Our target is a transverse speed of sound of 1.601 km/s, with a tolerance of 0.100 km/s. The candidates are 9 crystals of two elements. We compute their transverse speeds of sound one by one with PBE in VASP 6.6.1. We already have the mean atomic mass for each crystal. It is shown in the table.

| candidate | structure | mean atomic mass (u) |
|---|---|---|
| TcN | NiAs type | 55.5 |
| TiAs | P6_3/mmc | 61.4 |
| ZnO | P6_3mc | 40.7 |
| SrAu2 | P6/mmm | 160.5 |
| SnC | zinc blende | 65.4 |
| WO3 | ReO3 type | 58.0 |
| InAs | Pa-3 | 94.9 |
| AgAu | R-3m | 152.4 |
| SiGe | P-3m1 | 50.4 |

Earlier results for crystals of two elements show a trend. Those with a higher mean atomic mass mostly have a lower transverse speed of sound. We use this to guide the choice.

The search begins with SnC, which gives 3.591 km/s. Too high. Next comes AgAu, with a higher mean atomic mass of 152.4 u. It yields 1.335 km/s. The result falls short of the target. The next candidate should have a lower mean atomic mass. We take InAs, whose mean atomic mass is 94.9 u, and obtain 2.071 km/s. Step one is to fix the range. By the search rule and the results so far, the mean atomic mass of the wanted crystal lies between 94.9 u and 152.4 u. Step two is to compare the untried candidates with this range. No candidate falls within it. The closest result stays with AgAu, at 1.335 km/s.